## A search among crystals with the spinel structure for a given band gap

We calculate the band gap of 16 crystals with the spinel structure one after the other with HSE06@PBE in GPAW 26.7.0, until a value lies within 0.2 eV of 6.0 eV. Crystal structures were taken from earlier PBEsol relaxations. The mean atomic mass of each candidate is known in advance:

| candidate | mean atomic mass (u) |
|---|---|
| Lu2MgS4 | 71.8 |
| Zn2SnO4 | 44.8 |
| Ga2CdO4 | 45.1 |
| ZnIn2O4 | 51.3 |
| ZnAl2O4 | 26.2 |
| Si2GeN4 | 26.4 |
| CdAl2O4 | 32.9 |
| ZrHf2N4 | 72.0 |
| Ag2WO4 | 66.2 |
| Rb2MoO4 | 47.3 |
| MgGa2O4 | 32.5 |
| ZnGa2O4 | 38.4 |
| MgRh2O4 | 42.0 |
| Al2HgS4 | 54.7 |
| Na2WO4 | 42.0 |
| Na2MoO4 | 29.4 |

Among crystals with the spinel structure, a higher mean atomic mass has mostly gone with a smaller band gap in earlier results, and the search uses this as a guide. The first candidate is MgGa2O4, with a band gap of 5.0 eV. That is too low, so a crystal with a lower mean atomic mass comes next: ZnAl2O4, with a mean atomic mass of 26.2 u. It gives 6.0 eV. This crystal fits the requirement within the tolerance, which completes the search after two runs.